We want the biaxial strain in the (001) plane at which NiSi (Pnma) has a density of 5.992 g/cm³. A deviation of up to 0.007 g/cm³ is acceptable. The calculations use PET-MAD-S 1.6 in UPET 0.3.1. Runs are available only at -1, 0, +1 and +2 %.

At 0 %, the first run yields 6.036 g/cm³. At this point the value is too high. A known fact helps here: stretching a crystal usually lowers its density. It points the search toward +2 %. The value for +2 % is 5.947 g/cm³. Fitting a straight line to the last two runs gives about +1.0 %. So the next run is at +1 %. It gives 5.991 g/cm³. This falls within the tolerance. No further runs are needed.

All runs so far are collected below in the order in which they were carried out.

| strain (%) | density (g/cm³) |
|---|---|
| 0 | 6.036 |
| 2 | 5.947 |
| 1 | 5.991 |